## Locating the strain along [0001] under uniaxial stress at which Al2AsP (R3m) attains a prescribed density

For Al2AsP (R3m), the aim is to find the strain along [0001] under uniaxial stress at which the density comes to 3.09 g/cm³ within 0.01 g/cm³. Calculations with r2SCAN, carried out in GPAW 26.7.0, settle the matter. It should be kept in mind that the available settings are restricted to -3, -1.5, 0, +1.5 and +3 %, and no calculation can be performed between or beyond them.

The first run, at +1.5 %, gives 3.03 g/cm³. It is known that stretching a crystal usually lowers its density. With the current value too low, this fixes the side on which the search must continue, and the run with 0 % returned 3.05 g/cm³. Taking the last two results as lying on a straight line gives an estimate of about -3.0 % for the target. The closest setting available is -3 %, where the calculation gives 3.11 g/cm³. The last two runs, joined by a straight line, suggest that the target is reached at about -2.0 %. We therefore take -1.5 %, the nearest setting, and obtain 3.08 g/cm³. That is close enough to 3.09 g/cm³, so no further run is needed.